# The density of Si3GeC2 (Imm2) as a function of biaxial strain in the (001) plane, with a search for a target value

I look for the biaxial strain in the (001) plane at which the density of Si3GeC2 (Imm2) comes to 3.892 g/cm³, within 0.010 g/cm³, using PET-OMat-S in UPET 0.3.1. Only the settings -4.5, -3, -1.5 and 0 % can be calculated here.

The run at 0 % comes first and gives 3.751 g/cm³.

The value so far is too low. Since stretching a crystal usually lowers its density, I moved to -3 %, which gave 3.898 g/cm³.

This falls within the tolerance, so I ended the search.